The goal is an effective hole mass of 1.955 mₑ for MgZnSn2O6 (R3), within 0.004 mₑ. We change the pressure and calculate the effective hole mass with PBEsol, using VASP 6.6.1. The available settings are 0, 2, 4, 6 and 8 GPa. No other values can be used.

The first run is at 0 GPa. It gives 2.003 mₑ. The result of the first run, at an end setting, is too high. This leaves settings on one side only. So 2 GPa is the next choice. It gives 1.976 mₑ.

From the last two runs, a straight line points to about 3.6 GPa. We use 4 GPa, the nearest available setting. The result is 1.954 mₑ. We are close enough to 1.955 mₑ now, so we stop. In total we made three runs.